We search 14 crystals that contain cadmium for a maximum zone-centre phonon frequency without LO shift of 574 cm⁻¹, allowing 20 cm⁻¹ either way. One candidate at a time, the maximum zone-centre phonon frequency without LO shift is calculated with PET-MAD-S 1.6 in UPET. Earlier calculations provide the volume per atom of every candidate, as listed here.

| candidate | volume per atom (Å³) |
|---|---|
| CdAg2Sn (Heusler) | 20.1 |
| Cd3BiAs2P (P-6m2) | 30.1 |
| MgCdS2 (R3m) | 24.0 |
| CdHgAsBr (R3m) | 31.5 |
| Be4CdS5 (R3m) | 16.3 |
| Zn3CdF8 (C2/m) | 12.3 |
| AlCd2AgS4 (Pmn2_1) | 23.3 |
| Zn3Cd3SeS5 (Pmm2) | 18.7 |
| Mg2ZnCdO4 (P4/mmm) | 10.6 |
| Na2CdGe (F-43m) | 21.2 |
| CdSiBi2 (P3m1) | 34.6 |
| ZnCdHgTe3 (Imm2) | 32.9 |
| Cd6TeSe2S3 (P4/mmm) | 22.5 |
| Cd5Pb3Te8 (Cm) | 36.0 |

Among crystals that contain cadmium, a larger volume per atom usually goes with a lower maximum zone-centre phonon frequency without LO shift, according to earlier results. This helps us decide which candidate to try next. The search opens with ZnCdHgTe3, whose calculated maximum zone-centre phonon frequency without LO shift is 174 cm⁻¹. That is too low, so next we take a crystal with a smaller volume per atom: Zn3CdF8, whose volume per atom is 12.3 Å³. It gives 510 cm⁻¹. We are too low, which points to a crystal with a smaller volume per atom. With 10.6 Å³, Mg2ZnCdO4 fits, and it gives 576 cm⁻¹. This is the crystal that meets the target, found after three runs.